## Screening films that contain nitrogen by ionisation energy

I searched 11 films that contain nitrogen for an ionisation energy of 5.477 eV, allowing 0.100 eV either way, calculating one candidate at a time with LAK in VASP. The structures used here had already been relaxed with PBE.

The table below lists the band gap of each candidate, taken from earlier calculations.

```
candidate,crystal structure,film,band gap (eV)
LuSc2N3(010),Immm,9.2 Å,0.64
ScN(001),–,"11 Å, Sc at the surface",0.59
InAlN2(100),Pna2_1,14.4 Å,1.38
AlB3N4(11-20),P3m1,6.8 Å,2.63
GaN(110),zinc blende,6.4 Å,1.92
Si3N4(0001),P6_3/m,5.9 Å,2.81
B2PN(11-20),R3m,5.8 Å,1.57
Sc2AlN3(001),Immm,9.2 Å,1.22
NbNO(110),I4_1md,7.0 Å,2.22
MgSiN2(010),Pna2_1,6.5 Å,3.14
Al3PN2(100),Imm2,10.0 Å,2.40
```

I chose candidates using a trend from earlier results for films that contain nitrogen. Within this group, a larger band gap is mostly accompanied by a higher ionisation energy. I started with LuSc2N3(010), whose ionisation energy came out as 3.626 eV. The result was below the target, so the next run was NbNO(110), with its larger band gap of 2.22 eV. It gave 6.574 eV. A linear estimate from the last two results points to a band gap of about 1.63 eV. Among those left, B2PN(11-20) with 1.57 eV comes closest, and its result was 5.641 eV. The last two results place the target at a band gap of about 1.46 eV on a straight line. Nearest among the remaining crystals is InAlN2(100) (1.38 eV), which gave 5.438 eV. With this result within the tolerance, the search is over after four runs, and this is the crystal I was after.